### Matching a target effective electron mass across crystals that contain nitrogen

We search 13 crystals that contain nitrogen for an effective electron mass of 0.12 mₑ within 0.01 mₑ, calculating each candidate separately with PBE in ABINIT.

From earlier calculations, the minimum direct gap of every candidate is known:

\begin{tabular}{lrr}
\hline
candidate & structure & minimum direct gap (eV) \\
\hline
Si5GeN8 & Pm & 4.06 \\
Al2GaP2N & I-4m2 & 0.37 \\
YScAlInN4 & Cm & 1.63 \\
MgSiN2 & R3m & 1.45 \\
Sc3Al3Ga2N8 & P3m1 & 2.63 \\
Al3BN4 & P3m1 & 4.21 \\
Sc5Al3N8 & P3m1 & 3.03 \\
Al3InN4 & P3m1 & 1.40 \\
Zr3Si3N8 & R3 & 2.45 \\
AlGa2N3 & Cm & 2.41 \\
Al5GaN6 & R3 & 3.60 \\
AlIn2N3 & Cmc2\_1 & 0.90 \\
ScGaIn2N4 & P3m1 & 0.83 \\
\hline
\end{tabular}

Earlier results for crystals that contain nitrogen show that those with a larger minimum direct gap mostly have a larger effective electron mass. This guides the choice among the candidates.

Si5GeN8 comes first and gives an effective electron mass of 0.46 mₑ. Since the value is too high, we move to a smaller minimum direct gap and calculate AlGa2N3 (2.41 eV), which yields 0.21 mₑ. The last two results, joined by a straight line, point to a minimum direct gap of about 1.82 eV. Of the candidates left, YScAlInN4 lies closest with 1.63 eV. It gives 0.43 mₑ. The rule of thumb fails for YScAlInN4, whose result moves away from the target. Other factors besides the minimum direct gap matter. To bring the value down, the next candidate is Al2GaP2N, with a smaller minimum direct gap of 0.37 eV. It gives 0.11 mₑ. With this result inside the tolerance, the search is complete.